Which thickness of a film with (001) faces gives TiO2 (I4_1/amd) the wanted mean nearest-neighbour distance?

The aim is a mean nearest-neighbour distance of 1.9294 Å for TiO2 (I4_1/amd), within 0.0006 Å, by changing the thickness of a film with (001) faces. Each setting was calculated with PBEsol, using GPAW. Since the calculations can only be done at 4.8, 7.2, 9.6 and 12 Å, the question really comes down to which of these settings gets closest.

A first run at 9.6 Å gives 1.9314 Å.

The value is too high, but a single run cannot show which way the setting should change. A second run at 7.2 Å gives 1.9292 Å. That is close enough to 1.9294 Å, so no further runs were needed.